At which share of Pd replaced by Ir does the bulk modulus of Pd (fcc) reach 245 GPa, within 9 GPa? I answer this with PBEsol calculations in VASP. Runs are available at 0, 25, 50, 75 and 100 % and at no other settings.

I start at 0 % and obtain 205 GPa.

My first run used the setting at one end of the range, and its result came out too low. That leaves only settings on one side, so I ran 25 % next, which gives 249 GPa.

This meets the target within the tolerance, which ends the search after two runs.